### A crystal with a wanted maximum zone-centre phonon frequency without LO shift among crystals that contain tin

The task is to find, among 12 crystals that contain tin, a crystal whose maximum zone-centre phonon frequency without LO shift is 130 cm⁻¹ within 20 cm⁻¹. Each candidate is computed in turn with PBE+D3(BJ) in CP2K.

For each candidate, the mean nearest-neighbour distance from earlier calculations is listed here.

\begin{tabular}{lr}
\hline
candidate & mean nearest-neighbour distance (Å) \\
\hline
SnP (rock salt) & 2.777 \\
SiGeSn2 (P-4m2) & 2.628 \\
SnSb (rock salt) & 3.067 \\
RbTlSn2I6 (P4/mmm) & 3.331 \\
Ca2Hg3Sn (R-3m) & 3.141 \\
Sn2P (I4\_1/amd) & 2.788 \\
CuAuSn8 (C222) & 2.818 \\
Ge3Sn (P3m1) & 2.540 \\
GeSn5N8 (Pm) & 1.998 \\
Sn2N (I4\_1/amd) & 2.327 \\
Al3Sn (I4/mmm) & 2.981 \\
GeSn4C3 (P-4m2) & 2.280 \\
\hline
\end{tabular}

Here we rely on earlier results for crystals that contain tin, in which a larger mean nearest-neighbour distance mostly goes together with a lower maximum zone-centre phonon frequency without LO shift.

To start, we take Ca2Hg3Sn, which gives 165 cm⁻¹. To bring the result down, the search picks a crystal with a larger mean nearest-neighbour distance: RbTlSn2I6 (3.331 Å). It gives 123 cm⁻¹. With this crystal the search ends after two runs.